## Finding the strain along [100] under uniaxial stress at which Si2GeN4 (Imma) has the wanted minimum direct gap

The question for Si2GeN4 (Imma) is at which strain along [100] under uniaxial stress its minimum direct gap reaches 3.940 eV, within 0.010 eV. We answer it with PBE0@PBE calculations in GPAW. We did not relax the structures with the same method. They had been relaxed with PBEsol before these calculations. The available settings are -1.2, 0, +1.2 and +2.4 %, and any answer must come from this list.

At 0 %, the starting point, the result is 3.861 eV. That is too low, and one run does not tell us which way to go, so we made a second run at +2.4 %. It gives 3.735 eV. A linear estimate from the two most recent runs gives about −1.5 %. The nearest available setting is −1.2 %, which yields 3.943 eV. This lies close enough to the target value of 3.940 eV, so no further runs are needed.